Among 11 crystals of space group P3m1, the task is to find one with an elastic constant C13 of 168 GPa, within 6 GPa. Candidates were run with MACE-MPA-0 in MACE, one by one.

Earlier calculations give the following values of volume per atom for the candidates.

```
candidate     volume per atom (Å³)
Ti4WMo3C4N4                  10.16
Si3Ge2Sn                     23.53
Ge5C7                        11.64
Ni2Pd5Si2Ge2                 15.05
HfSi4Ge2C3                   14.11
HfMoN                        13.40
ZnPbAsP                      26.29
CdPbTe2                      42.49
Ge2Sn                        27.02
TaCrWP3                      14.03
SrAl2InAs                    26.38
```

Earlier results for crystals of space group P3m1 show that those with a larger volume per atom mostly have a lower elastic constant C13. This guides the choice of the next candidate.

A first calculation for CdPbTe2 yields an elastic constant C13 of 22 GPa. That is too low, so a crystal with a smaller volume per atom comes next: Si3Ge2Sn, with a volume per atom of 23.53 Å³. It gives 42 GPa. Below the target, so the search turns to a smaller volume per atom. For Ti4WMo3C4N4, with a volume per atom of 10.16 Å³, the result is 198 GPa. A linear estimate from the last two results points to a volume per atom near 12.73 Å³. The closest remaining candidate is HfMoN, at 13.40 Å³, which yields 170 GPa. That matches the target of 168 GPa, and the search ends with this crystal.